The question addressed is which pressure brings the volume per atom of Ti3Nb3C4 (P-3m1) to 12.0 Å³, within 0.1 Å³. Answers are obtained from PBEsol calculations carried out in Quantum ESPRESSO. Calculations are available only at the following settings: 0, 2.5, 5 and 10 GPa.

The initial setting is 0 GPa. This gives 12.5 Å³. So far the value is too high. It is known that pressure lowers the volume per atom. The search therefore moves to 2.5 GPa, and the result is 12.3 Å³.

According to a linear estimate based on the last two runs, the target should be met at about 6.3 GPa. At 5 GPa, the nearest setting that can be used, the result is 12.2 Å³. Drawing a straight line through the two most recent points, one expects the target at roughly 10.0 GPa. The run at 10 GPa, the nearest available setting, gives 11.9 Å³. The result lies within the tolerance, so the search is concluded.